Here we search for the strain along [0001] under uniaxial stress that gives Zn5SeS4 (R3m) a density of 4.271 g/cm³, within 0.005 g/cm³, using PET-OMat-S in UPET 0.3.1. Only the settings -2, -1, 0, +1 and +2 % are available for runs.

At −2 %, the first result is 4.296 g/cm³.

Because stretching a crystal usually lowers its density, a value that is too high points to −1 %. That run gives 4.274 g/cm³. That is close enough to the target of 4.271 g/cm³, and we are done after two runs.